Search over share of In replaced by Al for a target density of Ga5In3As8 (Cm)

The target is a density of 4.777 g/cm³ for Ga5In3As8 (Cm), with a tolerance of 0.030 g/cm³. The setting varied is share of In replaced by Al, and each point is calculated with PBE in VASP 6.6.1. No settings other than 0, 33.3, 66.7 and 100 % can be run.

At 0 %, the first calculation yields 5.185 g/cm³. Since the first run, at the extreme setting, came out too high, the search can only move in one direction. 33.3 % comes next and gives 4.977 g/cm³. By a linear estimate, the target lies at about 65 %. The next run uses 66.7 %, the nearest available, and gives 4.758 g/cm³. With the result this close to 4.777 g/cm³, within the tolerance, no further runs are needed. The search took three runs.